Screening crystals of space group Cmmm for a chosen minimum optical phonon frequency

The target is a minimum optical phonon frequency of 180.70 cm⁻¹, within 4.00 cm⁻¹, among 10 crystals of space group Cmmm. Each candidate is calculated separately with MEAM in LAMMPS.

Earlier calculations give the mean nearest-neighbour distance of each candidate:

| candidate | mean nearest-neighbour distance (Å) |
|---|---|
| TiAl2 | 2.841 |
| CoCu3 | 2.534 |
| MnFe3 | 2.480 |
| MnCo3 | 2.431 |
| Fe7Co5Ni2 | 2.465 |
| MnCo2Ni5 | 2.486 |
| MnFe2Co3 | 2.447 |
| Cr5Co | 2.432 |
| MnFeNi6 | 2.505 |
| Cu5Pt | 2.567 |

In earlier results for crystals of space group Cmmm, mean nearest-neighbour distance and minimum optical phonon frequency mostly rise together, a larger mean nearest-neighbour distance coming with a higher minimum optical phonon frequency. The next candidate is chosen accordingly.

1. The first candidate is Fe7Co5Ni2, with a minimum optical phonon frequency of 23.38 cm⁻¹.
2. That is too low, so a crystal with a larger mean nearest-neighbour distance comes next: TiAl2, with 2.841 Å. It gives 180.95 cm⁻¹.

That meets the target of 180.70 cm⁻¹, and the search stops after two runs.